The aim is to identify, among 8 crystals that contain aluminium, a crystal whose density is 3.855 g/cm³ within 0.200 g/cm³. Calculations with PBEsol in the unnamed plane-wave code are performed on one candidate at a time.

For all candidates, the mean atomic mass is available beforehand and appears in the table that follows.

```
candidate	structure	mean atomic mass (u)
AlGaIn2Se6	R3	80.0
Al2NiRu	P4/mmm	53.4
Lu3AlO6	R-3	64.8
AlGa4As2P3	R3m	54.9
Ta2AlCN2	Pm	71.5
TiAlAgRu	I-4m2	70.9
AlGa2AsP2	Imm2	50.5
Al2Ag2SeS3	C2	55.6
```

The choice of candidates rests on earlier findings for crystals that contain aluminium, according to which their mean atomic masses and densities mostly increase together.

1. Starting with AlGaIn2Se6, the calculated density amounts to 5.756 g/cm³.
2. The value lies above the target. The next candidate is therefore Ta2AlCN2, with a lower mean atomic mass of 71.5 u, and its calculation yields 10.742 g/cm³.
3. Against the expectation from the rule of thumb, Ta2AlCN2 gives a value further from the target. The mean atomic mass is therefore not the sole factor, and the search proceeds. As the result is too high, AlGa2AsP2 is chosen next, its mean atomic mass of 50.5 u being lower. It produces 3.994 g/cm³.

With this value the search is complete, as this crystal meets the requirement.